## Finding a target transverse speed of sound among crystals that contain gallium

Among 15 crystals that contain gallium, one with a transverse speed of sound of 2.2 km/s, within 0.1 km/s, was sought. Each candidate was calculated in turn with MACE-MPA-0 in MACE 0.3.16.

Values of the volume per atom were available from earlier calculations for all candidates. They are collected in the table below.

| candidate | structure | volume per atom (Å³) |
|---|---|---|
| GaInAsN | P3m1 | 19.521 |
| Al2Ga3As2N3 | R3m | 15.387 |
| LiZnGa2 | P2/m | 16.000 |
| ScAl3Ga4O12 | P1 | 10.762 |
| ScGa5N6 | Cm | 12.075 |
| La4Al3GaO12 | R-3 | 11.412 |
| AlGa5N6 | R3 | 11.520 |
| Al3Ga2As3P2 | Cm | 22.332 |
| Ga2In3AsN4 | R3m | 16.534 |
| Ga4CdCuO8 | F-43m | 11.379 |
| GaInP2 | P-4m2 | 23.718 |
| TaGaO4 | I4_1/amd | 11.330 |
| GdGaO3 | cubic perovskite | 11.469 |
| Ga2FeAg | Amm2 | 15.420 |
| LaAlGa2O6 | R3 | 11.172 |

In earlier results for crystals that contain gallium, those with a larger volume per atom mostly had a lower transverse speed of sound, and this trend guided the search. LaAlGa2O6 was taken as the first candidate. Its transverse speed of sound was 3.3 km/s. To bring the value down, a larger volume per atom was needed. Ga2In3AsN4, with a volume per atom of 16.534 Å³, came next and gave 2.6 km/s. From the last two results, a straight line pointed to a volume per atom of about 19.598 Å³. The remaining crystal closest to this was GaInAsN, with 19.521 Å³. Its result was 2.2 km/s. This was the crystal that had been looked for, and the search ended after three runs.